# Finding the biaxial strain in the (001) plane that gives GaWP (C2) a target volume per atom

At which biaxial strain in the (001) plane does the volume per atom of GaWP (C2) come to 14.71 Å³, within 0.05 Å³? Calculations with MACE-MPA-0 in MACE answer the question. The data set contains runs at 0, +1.5, +3 and +4.5 % only.

The first run, at 0 %, gives 14.31 Å³. The value so far is too low. Since stretching a crystal usually gives it more volume, the search moves to +3 %, which gives 14.82 Å³. Runs at 0 % and +3 % lie on either side of the target. The next run, at +1.5 % between them, returns 14.56 Å³. Between +1.5 % and +3 % the result passes the target of 14.71 Å³, but both values stay outside the tolerance and no further setting is available. The best result is 14.82 Å³, at +3 %. A straight line through the two results reaches the target at about +2.4 %.